Adjustment of the mean nearest-neighbour distance of Mg2Al3InO8 (R-3m) by variation of the biaxial strain in the (10-10) plane

The question is at which biaxial strain in the (10-10) plane the mean nearest-neighbour distance of Mg2Al3InO8 (R-3m) reaches 1.919 Å, within 0.002 Å. It is answered by SevenNet-l3i5 calculations in SevenNet 0.13.0. Runs can be performed at the following settings only: -4.5, -3, -1.5 and 0 %.

A first run at 0 % gives 1.968 Å.
It is known that stretching a crystal usually moves its atoms apart. With the current value too high, the search was therefore moved to -3 %, which gave 1.935 Å.
A straight line through the last two runs reaches the target at about -4.5 %. The nearest available setting, -4.5 %, gives 1.919 Å.
This result is accepted, as it falls within the tolerance of the target. The search required three runs.